The question here is at which biaxial strain in the (001) plane the volume per atom of La2P (I4/mmm) reaches 26.833 Å³, within 0.040 Å³. We'll answer it with r2SCAN calculations in VASP. The runs are limited to -2.25, -1.5, -0.75 and 0 %, with nothing in between.

The first run, at 0 %, gives 27.410 Å³. We know that stretching a crystal usually gives it more volume. With the current value too high, the sensible next step is −1.5 %, and that gives 26.835 Å³. This is close enough to 26.833 Å³, within the tolerance, so the search is done after two runs.